## Finding the biaxial strain in the (11-20) plane at which MgSnN2 (R3m) reached a chosen mean nearest-neighbour distance

Using PBEsol in VASP, we searched for the biaxial strain in the (11-20) plane at which the mean nearest-neighbour distance of MgSnN2 (R3m) came to 2.047 Å, within 0.001 Å. We were able to run the calculations at 0, +1, +2 and +3 % and at no other settings.

A first run was made at +3 %. It gave 2.063 Å. At this point the value was too high. From physics, stretching a crystal usually moves its atoms apart. Following this, +2 % was run next and gave 2.057 Å.

A linear estimate from the last two runs put the target at about +0.3 %. The closest setting available was 0 %, and the run there gave 2.047 Å. The result was within the tolerance, and the search ended here after three runs.